Using HSE12 in the unnamed code, candidates from 9 crystals that contain silicon are calculated in turn to find a Fermi velocity of 13.04 ×10⁵ m/s, within 0.30 ×10⁵ m/s. Relaxation was done separately, with r2SCAN, ahead of these calculations.

Known mean atomic mass of each candidate:

| candidate | mean atomic mass (u) |
|---|---|
| Mo2SiGe (Cmmm) | 73 |
| Pt2Si (I4/mmm) | 139 |
| Ta2SiGe (Cmmm) | 116 |
| La2AlSi (Amm2) | 83 |
| La2InSi (Amm2) | 105 |
| La2SiGe (Amm2) | 95 |
| La2ZnSi (Amm2) | 93 |
| W2SiGe (Cmmm) | 117 |
| Ti2SiGe (Cmmm) | 49 |

Guide for the choice: in earlier results for crystals that contain silicon, mean atomic mass and Fermi velocity mostly rise together, a higher mean atomic mass with a higher Fermi velocity.

The search begins with W2SiGe, whose Fermi velocity is 8.55 ×10⁵ m/s. Since the value is too low, Pt2Si is tried next for its higher mean atomic mass of 139 u. It gives 13.19 ×10⁵ m/s. That matches the target of 13.04 ×10⁵ m/s within the tolerance. Search done after two runs.